Using PET-OMAD-S in UPET 0.3.1, we search for the strain along [001] under uniaxial stress at which the transverse strain of Ba2HfTiO6 (Amm2) equals -0.240 % within 0.050 %. Calculations can be run at -2.4, -1.2, +1.2 and +2.4 % and at no other settings.

The first run, at -1.2 %, gives 0.249 %. So far the result is too high, and a crystal that is stretched in one direction usually shrinks across it. The search therefore moves to +1.2 %, giving -0.243 %. This is within tolerance of the target, so the search ends.